Tuning the transverse strain of SnBi2Te4 (I-4m2) by strain along [001] under uniaxial stress

For SnBi2Te4 (I-4m2), the transverse strain depends on the strain along [001] under uniaxial stress. This search finds the strain along [001] under uniaxial stress that gives a transverse strain of -0.07 %, within 0.01 %. The calculations are done with MACE-MPA-0 in MACE 0.3.16. Calculations are restricted to the settings -1, -0.5, +0.5 and +1 %.

The starting setting is +0.5 %. The calculated value there is -0.04 %.

The value so far is too high. Since a crystal that is stretched in one direction usually shrinks across it, the next setting is taken from the side this points to. That setting is +1 %. It gives -0.07 %. The target of -0.07 % is reached within the tolerance. The search stops after two runs.